**Searching among crystals of space group P3m1 that contain tellurium for a crystal with a chosen density**

Calculations at the PBE+D3(BJ) level in GPAW are used here to find, one by one, which of 8 crystals of space group P3m1 that contain tellurium has a density of 7.1 g/cm³, within 0.2 g/cm³. The mean atomic mass is already known for each candidate and is listed below.

```
candidate	mean atomic mass (u)
Ga7InTe8	101.48
ReTeSe	130.93
WMoTe2S2	99.85
ZrHfTiTe6	120.35
AlGaTe2	87.98
NbWTe2Se2	114.98
Hf3Nb2Te2Se8	107.22
Re2Te2SeS	123.11
```

For crystals of space group P3m1 that contain tellurium, earlier results indicate that density is mostly higher where mean atomic mass is higher. The search uses this to pick candidates.

The search begins with Ga7InTe8, which gives 5.5 g/cm³.

The value lies below the target. A candidate with a higher mean atomic mass is needed. NbWTe2Se2, at 114.98 u, gives 8.5 g/cm³.

From the last two results, a straight line points to a mean atomic mass of about 108.68 u. Closest to that is Hf3Nb2Te2Se8, with 107.22 u, which gives 7.6 g/cm³.

With three runs completed, the search comes to an end without finding the wanted crystal. Both the results and the rule behind the search point to a mean atomic mass between 101.48 u and 107.22 u. Among the candidates not yet computed, none has a value in that interval. The best result remains Hf3Nb2Te2Se8's, with 7.6 g/cm³.